This section locates the share of P replaced by As at which the calculated mean nearest-neighbour distance of GaIn5P6 (Pm) equals 2.515 Å, within 0.005 Å. All runs use MACE-MPA-0+D3(BJ) in MACE 0.3.16. Calculations are available only at 0, 33.3, 50, 83.3 and 100 %.

The first run, at 83.3 %, gives 2.559 Å.

Too high, but a single point leaves the direction open, so a second run follows at 50 %. It yields 2.529 Å.

From a straight line through the last two runs, the target lies near 34 %. Running at the nearest setting, 33.3 %, yields 2.515 Å.

This lies within the tolerance, and the search ends after three runs.